### Finding the strain along [001] under uniaxial stress at which Li2O (antifluorite) reaches a given minimum optical phonon frequency

At what strain along [001] under uniaxial stress does the minimum optical phonon frequency of Li2O (antifluorite) reach 377.69 cm⁻¹, to within 2.00 cm⁻¹? We answer this with calculations using BLYP in VASP 6.6.1. We are restricted to the settings 0, +1.5, +3 and +4.5 %, and no other runs can be performed.

At +3 %, the starting point, the result is 391.78 cm⁻¹.

This is too high, and a single run does not tell us which way to go, so we make a second run at +4.5 %. It gives 378.68 cm⁻¹.

That is close enough to 377.69 cm⁻¹ to meet the tolerance, and the search is therefore finished.